**Finding the biaxial strain in the (11-20) plane that gives TiB2 (P6/mmm) a chosen maximum zone-centre phonon frequency without LO shift**

Task: find the biaxial strain in the (11-20) plane at which TiB2 (P6/mmm) has a maximum zone-centre phonon frequency without LO shift of 836 cm⁻¹, give or take 8 cm⁻¹. Each run uses SevenNet-0 in SevenNet. Calculations can be run at -3, -2, -1 and 0 %, and at no other setting.

Run one, at 0 %, returns 788 cm⁻¹. Starting at an extreme setting gave a value that was too low. Only one direction is now open. The next run uses -1 % and returns 835 cm⁻¹. At -1 % the result, 835 cm⁻¹, is on target. We stop here, after two runs.